This section looks for the share of Ba replaced by Sr that brings the lattice parameter c of BaPtSb (P-6m2) to 4.46 Å within 0.02 Å. Each run is a PBEsol calculation in the unnamed code. Runs can only be done at the following settings: 0, 33.3, 66.7 and 100 %.

Our starting point is 66.7 %, with a result of 4.60 Å. That is too high. One run does not tell us which way to go, so we make a second run at 0 %, which gives 4.85 Å. The result moved the wrong way, so we turn around and run at 100 %. This gives 4.45 Å. This value is close enough to the target, and we stop after three runs. Between the runs, an interpolation puts exactly 4.46 Å at roughly 97.8 %.